This memo sets out a search among 8 crystals of the Cu3Au type for a volume per atom of 15.82 Å³ within 0.30 Å³, calculating one candidate at a time with SevenNet-0 in SevenNet.

The candidates and their known mean atomic masses are listed below.

| candidate | mean atomic mass (u) |
|---|---|
| NiPd3 | 94 |
| MnPd3 | 94 |
| SrBi3 | 179 |
| TiAl3 | 32 |
| ZrRh3 | 100 |
| Ni3Rh | 70 |
| HfAg3 | 126 |
| TiCo3 | 56 |

The selection draws on earlier results for crystals of the Cu3Au type, in which a higher mean atomic mass has mostly been accompanied by a larger volume per atom.

We began with Ni3Rh, which gives 11.80 Å³.

This is below the target, so a crystal with a higher mean atomic mass was chosen next: NiPd3, whose mean atomic mass is 94 u. It gives 14.39 Å³.

The last two results, joined by a straight line, point to a mean atomic mass of about 107 u. ZrRh3, with 100 u, is the closest remaining candidate and gives 15.73 Å³.

This is the crystal sought, and the search ends after three runs.